Identification of a crystal of prescribed minimum direct gap among crystals of two elements

A minimum direct gap of 3.10 eV, within 0.10 eV, was sought among 8 crystals of two elements by calculating one candidate at a time with PBE0 in PySCF 2.15.1. The crystal structures had previously been relaxed with PBEsol. The candidates are listed below together with their known mean atomic mass.

```
candidate          mean atomic mass (u)
Ag2Se (Pn-3m)                      98.2
CuI (zinc blende)                  95.2
TiO2 (rutile)                      26.6
Li3Sb (Fm-3m)                      35.6
AlAs (wurtzite)                    51.0
LiBr (rock salt)                   43.4
GaN (rock salt)                    41.9
SiC (wurtzite)                     20.0
```

The selection was guided by earlier results for crystals of two elements, in which a higher mean atomic mass is mostly accompanied by a smaller minimum direct gap.

A value of 2.91 eV was obtained for the first candidate, CuI. This result is too low, so a candidate with a lower mean atomic mass was taken next: LiBr, with a mean atomic mass of 43.4 u. It gave 6.99 eV. The target having been exceeded, AlAs was chosen for its higher mean atomic mass of 51.0 u. Its calculation gave 3.16 eV. This crystal was therefore identified as the one sought, after three runs.